This search looks for the share of Sb replaced by As that brings the bulk modulus of AlSb (zinc blende) to 57.7 GPa within 0.9 GPa. All runs use PBEsol in Quantum ESPRESSO 7.5. We can run the calculations at 0, 25, 50, 75 and 100 %, and at no other settings.

The search begins at 50 %, which gives 61.9 GPa. As the value is above the target and the direction is not yet known, a run at 25 % follows. The result is 57.4 GPa. With this result inside the tolerance, no further runs are needed.